## Finding the biaxial strain in the (001) plane that gives LiAlAg2 (P4/mmm) a set Fermi velocity

At which biaxial strain in the (001) plane does the Fermi velocity of LiAlAg2 (P4/mmm) come to 12.01 ×10⁵ m/s, within 0.01 ×10⁵ m/s? We find out with PBE in GPAW. We can run the calculation only at 0, +0.5, +1 and +1.5 %.

We start at +1.5 %. The result is 11.88 ×10⁵ m/s. With the first run placed at the extreme end of the range and its result too low, the search could only move in one direction. +1 % was therefore tried next, giving 12.00 ×10⁵ m/s. We are within the tolerance now, and the search stops after two runs.